Problem: at which biaxial strain in the (001) plane does the mean nearest-neighbour distance of Ga2AsP (P-4m2) reach 2.3965 Å, within 0.0020 Å? I answer this with LDA calculations in SIESTA 5.4.2. The settings available to me are -2, -1, 0, +1 and +2 %, and nothing in between.

Starting at -2 %, I get 2.3609 Å. -1 % is the next setting I try, because the value is too low and stretching a crystal usually moves its atoms apart. It yields 2.3699 Å.

I draw a straight line through the last two results. It meets the target near +2.0 %, so I run at +2 %, the closest setting, and get 2.3973 Å. I am now within the tolerance of the target and stop after three runs.